# Searching crystals of space group R3 for a wanted mean nearest-neighbour distance

Which crystal should we pick? The candidates are 10 crystals of space group R3. The goal is a mean nearest-neighbour distance of 2.3489 Å, within 0.0300 Å. We compute the mean nearest-neighbour distance of each candidate separately, with PBEsol in VASP 6.6.1.

The mean atomic mass needs no new calculation. Here are the known values for all candidates.

| candidate | mean atomic mass (u) |
|---|---|
| Sc2GaInO6 | 37 |
| Co3PdSi4 | 49 |
| ZnCdSi2Se6 | 71 |
| ScAlGa2Se6 | 69 |
| Li2NbPO6 | 23 |
| NaLiTaNbO6 | 40 |
| CsHgAs3O6 | 59 |
| InNi2PO6 | 36 |
| Na2NbBiO6 | 44 |
| K6NbSbSe8 | 68 |

Among crystals of space group R3, a higher mean atomic mass mostly goes with a larger mean nearest-neighbour distance. This guides our choice. We start with K6NbSbSe8. The result is 2.7582 Å. Since the value exceeds the target, the next candidate should have a lower mean atomic mass. This is Co3PdSi4, at 49 u, which yields 2.3310 Å. We have found the crystal we were looking for. The search is over.